The aim is to identify, among 14 crystals of space group C222 that contain germanium, one with a mean nearest-neighbour distance of 2.5396 Å (within 0.0080 Å), calculating candidates one after another with r2SCAN in GPAW.

The mean atomic mass is already known for every candidate and is listed below.

```
candidate,mean atomic mass (u)
Ti2Si3Ge,42
TiTaSi3Ge,64
Ti2NbGe6,69
ZrTi2TaSi4Ge4,64
TiV2WGe8,76
Sc4GeSnTe8,99
Ta2NbGe6,99
TaNb2Ge6,89
Ge5Pb3,123
Ti2WGe6,79
Ta3Si2Ge4,99
HfTa2Ge6,108
ZrHfTi2Si4Ge4,64
Ti2TaVSi4Ge4,61
```

Earlier results for crystals of space group C222 that contain germanium show that those with a higher mean atomic mass mostly have a larger mean nearest-neighbour distance. This trend guided the choice of candidates.

First in line is Ta2NbGe6, yielding 2.6603 Å. The value lies above the target. The search therefore moves to TiV2WGe8, whose mean atomic mass of 76 u is lower, and obtains 2.5694 Å. A straight line through the last two results puts the target at a mean atomic mass of about 68 u. Of the remaining candidates, Ti2NbGe6 comes nearest (69 u) and gives 2.6577 Å. Against the expectation from the mean atomic mass, Ti2NbGe6 moves the result away from the target, showing that other factors matter as well. As the value is above the target, Ti2TaVSi4Ge4 is chosen next for its lower mean atomic mass of 61 u, and it gives 2.5515 Å. As the value is above the target, Ti2Si3Ge is chosen next for its lower mean atomic mass of 42 u, and it gives 2.5365 Å. Because this result lies within the tolerance, this crystal is the one sought, identified after five runs.